This memo tracks a search over 15 crystals that contain tantalum. Target formation energy: -3.3435 eV/atom, within 0.1000 eV/atom. Runs use PBEsol in the unnamed code, one crystal at a time.

Earlier runs already give the mean nearest-neighbour distance for all candidates. See the table.

| candidate | mean nearest-neighbour distance (Å) |
|---|---|
| Y2TaNbO8 (C2) | 1.957 |
| TaS (NiAs type) | 2.496 |
| Ta2W3C5 (P-6m2) | 2.196 |
| TaAgO3 (R-3c) | 2.066 |
| Ta2Al3Pt (R-3m) | 2.637 |
| TaNbMoP3 (P3m1) | 2.482 |
| Ta3Mo2 (I4/mmm) | 2.751 |
| Ta2ZnMo (Heusler) | 2.755 |
| TaWN (P3m1) | 2.128 |
| TaNb4N5 (I4/mmm) | 2.167 |
| HfTa3O8 (Pmmm) | 2.021 |
| Ta2NbVO8 (Imm2) | 1.990 |
| Zr4Ta3VC4N4 (P3m1) | 2.220 |
| ScTaO4 (Cmmm) | 1.994 |
| KLaScTaO6 (P4mm) | 2.127 |

Guide for the choice: among crystals that contain tantalum, a larger mean nearest-neighbour distance has mostly come with a higher formation energy in earlier results. Ta2ZnMo is calculated first and gives 0.0545 eV/atom. Too high, so we look for a smaller mean nearest-neighbour distance. Ta2NbVO8 has 1.990 Å. It gives -2.6558 eV/atom. Too high. We choose Y2TaNbO8, with a smaller mean nearest-neighbour distance of 1.957 Å. It gives -3.2943 eV/atom. The target was -3.3435 eV/atom. This crystal meets it, so the search stops.